# Finding a crystal with a chosen density of states near the Fermi level among crystals of space group R3m

This search covers 15 crystals of space group R3m. The target is a density of states near the Fermi level of 0.711 states/eV per atom, within 0.030 states/eV per atom, calculated with revTPSS in VASP for one candidate at a time.

The volume per atom of every candidate is known from previous calculations and is tabulated as follows.

| candidate | volume per atom (Å³) |
|---|---|
| HfWSiC | 14.0 |
| TaGe2Sb | 20.2 |
| TiRuCN | 10.0 |
| SiGe2Sn | 25.1 |
| Ga2SbP | 24.4 |
| VGe2Sb | 19.2 |
| TiNbCN | 10.4 |
| ZrTaSiC | 14.8 |
| HfVSiC | 13.4 |
| In5Sb4As | 33.8 |
| Ge2SnPb | 30.6 |
| HfMoSiC | 14.0 |
| BePbAs2 | 23.5 |
| TaAlSiC | 13.0 |
| BeGeAs2 | 19.9 |

Among crystals of space group R3m, a larger volume per atom has in earlier results mostly gone with a lower density of states near the Fermi level. The search makes use of this. Starting with HfWSiC, the result is 0.418 states/eV per atom. As the value is below the target, TiRuCN is tried next, having a smaller volume per atom (10.0 Å³). It yields 0.711 states/eV per atom. The crystal therefore meets the requirement, and the search stops after two runs.